Finding the share of Si replaced by Ge that gives TiSi2 (Fddd) the lattice parameter b we want

I searched for the share of Si replaced by Ge at which the lattice parameter b of TiSi2 (Fddd) is 8.28 Å, give or take 0.02 Å, using PET-MAD-S 1.6 in UPET. The setup allows runs at 0, 25, 50, 75 and 100 %, but not at any other setting.

The run at 75 % came first, with 8.54 Å. Too high, but with only one run I couldn't tell which way to move. A second run at 100 % gave 8.66 Å. From a linear estimate through the last two runs, the target should be at about 21 %. At 25 %, the nearest available setting, the result was 8.32 Å. Right direction, not far enough. Going on to 0 % gave 8.21 Å. Neither of the adjacent settings 0 % and 25 % gets within the tolerance, although 8.28 Å lies between what they give. The best of them is 25 %, with 8.32 Å. By linear interpolation the target would be reached at about 16 %, which is not one of the available settings.

I have put every run mentioned above into the table below, listed in the order they were carried out.

\begin{tabular}{lr}
\hline
share replaced (\%) & b (Å) \\
\hline
75 & 8.54 \\
100 & 8.66 \\
25 & 8.32 \\
0 & 8.21 \\
\hline
\end{tabular}